### Locating a desired substitution energy among niobium-doped crystals that contain selenium

Which of 10 niobium-doped crystals that contain selenium comes to a substitution energy of -1.35 eV, within 0.02 eV? Calculations with MACE-MPA-0+D3(BJ) in MACE 0.3.16, made one candidate at a time, answer this. Earlier calculations give the distance to the site's neighbours for every candidate, as shown below.

```
candidate   crystal structure                             defect  mean distance to neighbours (Å)
ZrSn2Se2S4               P3m1         Nb-doped, cell of 36 atoms                             2.57
WMoSeS3                  P3m1         Nb-doped, cell of 36 atoms                             2.51
Mo2SeS3                 P-6m2         Nb-doped, cell of 36 atoms                             2.51
MoSeS                   P-6m2         Nb-doped, cell of 24 atoms                             2.46
WSe2                 P6_3/mmc         Nb-doped, cell of 24 atoms                             2.57
Mo4Se5S3                 P3m1         Nb-doped, cell of 36 atoms                             2.52
WMoSe2S2                P-3m1         Nb-doped, cell of 36 atoms                             2.51
WSeS                    P-6m2         Nb-doped, cell of 24 atoms                             2.46
WMoTeSe3                 P3m1         Nb-doped, cell of 24 atoms                             2.67
WTeSe                       –  Nb-doped, sheet, cell of 36 atoms                             2.69
```

The choice was guided by earlier results for niobium-doped crystals that contain selenium, in which a larger distance to the site's neighbours mostly came with a lower substitution energy. A first calculation for Nb-doped ZrSn2Se2S4 gave 1.88 eV. To bring the value down, I chose Nb-doped WTeSe, whose distance to the site's neighbours is larger at 2.69 Å. Its result was -1.34 eV. That places the crystal within the tolerance, and the search among the candidates ended there.